Which of 13 crystals of three elements has a maximum zone-centre phonon frequency without LO shift of 283.43 cm⁻¹, within 20.00 cm⁻¹? This was determined by calculating the maximum zone-centre phonon frequency without LO shift of one candidate at a time in VASP 6.6.1 with r2SCAN.

The following table lists the mean atomic mass of the candidates, which is known beforehand.

| candidate | structure | mean atomic mass (u) |
|---|---|---|
| Al2PN | R3m | 25 |
| ScPtSb | half-Heusler | 121 |
| BaAgBi | P6_3/mmc | 151 |
| Sr2CuO3 | Immm | 48 |
| Si2GeC | Pmm2 | 35 |
| InNiSn | half-Heusler | 97 |
| SrClF | P4/nmm | 47 |
| B4PN3 | P-43m | 15 |
| CdHgS2 | P3m1 | 94 |
| Mg4GeSn | P4/mmm | 48 |
| Gd2SeO2 | P-3m1 | 85 |
| MgWS4 | P2/c | 56 |
| MoSiC2 | P3m1 | 37 |

For crystals of three elements, earlier results show that a higher mean atomic mass mostly goes with a lower maximum zone-centre phonon frequency without LO shift. This was used to guide the choice.

The search begins with Sr2CuO3. Its maximum zone-centre phonon frequency without LO shift comes out as 528.05 cm⁻¹. The value is too high. A candidate with a higher mean atomic mass, CdHgS2 at 94 u, was calculated next and yields 290.25 cm⁻¹. With the target of 283.43 cm⁻¹ matched within tolerance, the search ends at this crystal after two runs.